The target is a density of states near the Fermi level of 0.822 states/eV per atom, with a tolerance of 0.030 states/eV per atom. The candidates are 9 crystals that contain ruthenium. The density of states near the Fermi level comes from r2SCAN calculations in the unnamed code, one crystal at a time. The geometries used here come from an earlier relaxation with PBE.

Known values of mean atomic mass for the candidates:

```
candidate  structure  mean atomic mass (u)
Fe2NiRu       P4/mmm                  67.9
SrRuO3          Imma                  47.3
SrRuO3        I4/mcm                  47.3
TiRu2BiO6         R3                  55.5
Ag2Pt3Ru5       Cmmm                 130.6
CoNiRuSi6       P3m1                  43.0
ZnRuBiP          R3m                 101.6
Ag2Ir3Ru5       Cmmm                 129.8
Ca2TaRuO6       I4/m                  45.8
```

Earlier results for crystals that contain ruthenium show that a higher mean atomic mass mostly goes with a higher density of states near the Fermi level. This guides the choice of candidates.

The search starts with Ca2TaRuO6. The result is 0.272 states/eV per atom.

This is too low. A crystal with a higher mean atomic mass is next: ZnRuBiP, with 101.6 u. It gives 0.493 states/eV per atom.

The value falls short. Moving to a higher mean atomic mass, the next candidate is Ag2Pt3Ru5 (130.6 u). It gives 1.062 states/eV per atom.

By a straight line through the last two results, the target lies at a mean atomic mass of about 118.4 u. Among those not yet calculated, Ag2Ir3Ru5 is closest, with 129.8 u. Its result is 0.990 states/eV per atom.

Search closed without a match after four runs. The results so far and the search rule put the wanted mean atomic mass between 101.6 u and 129.8 u. No untried candidate has a mean atomic mass in that interval. The closest result was that of Ag2Ir3Ru5, at 0.990 states/eV per atom.